Target: a band gap of 1.37 eV, within 0.20 eV, among 10 crystals that contain germanium. Candidates were calculated one by one with PBE0 in the unnamed plane-wave code. The geometries used here come from an earlier relaxation with PBEsol. The mean atomic mass is already known for each candidate:

| candidate | structure | mean atomic mass (u) |
|---|---|---|
| Ge2SnO6 | C222 | 40.0 |
| SiGeO4 | C222_1 | 27.5 |
| Si2Ge3Sn | Imm2 | 65.5 |
| HfSi2GeO8 | P2_1 | 36.3 |
| Sr2MnGeO6 | P-3m1 | 39.9 |
| Ti2GeSnO8 | Immm | 34.6 |
| Mg2GeO4 | P-3m1 | 26.5 |
| SiGeO4 | I4_1md | 27.5 |
| GeSn3O8 | I-42m | 46.4 |
| W2MoSi3Ge3 | C2 | 85.1 |

The choice is guided by earlier results for crystals that contain germanium: in these, a higher mean atomic mass usually comes with a smaller band gap. For SiGeO4 (I4_1md), the first candidate, the band gap is 5.83 eV. Above the target, hence a higher mean atomic mass: Si2Ge3Sn, with 65.5 u, gives 1.40 eV. So this is the one, and the search is complete after two runs.